At what biaxial strain in the (11-20) plane is the mean nearest-neighbour distance of GaP (wurtzite) equal to 2.3889 Å, within 0.0020 Å? We settle this with PET-MAD-S 1.6 calculations in UPET. Only the settings 0, +1.5, +3 and +4.5 % can actually be computed here.

The first run, at 0 %, gives 2.3577 Å. The current value is too low. From physics, stretching a crystal usually moves its atoms apart, so the search moves on to +3 %. The result is 2.3782 Å. The last two runs, joined by a straight line, point to roughly +4.6 %. We take +4.5 %, the nearest option, which gives 2.3889 Å. That meets the target, so we stop after three runs.